We ask at which biaxial strain in the (0001) plane the in-plane stress of ZnS (P6_3mc) reaches −1.930 GPa, within 0.400 GPa, and answer this with Stillinger-Weber calculations in LAMMPS 22 Jul 2025. It should be kept in mind that the calculations were restricted to -2, -1, +1 and +2 %.

A first calculation at −1 % gives a value of −1.223 GPa.

The current value is too high, and the physics offers a clear guide here: more stretching needs more tensile stress. Following this, the search turns to −2 %, where the value is −3.072 GPa. Between the adjacent settings −2 % and −1 %, the results enclose the target of −1.930 GPa, but each lies outside the tolerance, so no setting qualifies. The closest result, −1.223 GPa, comes from −1 %. A linear estimate puts the crossing at about −1.4 %.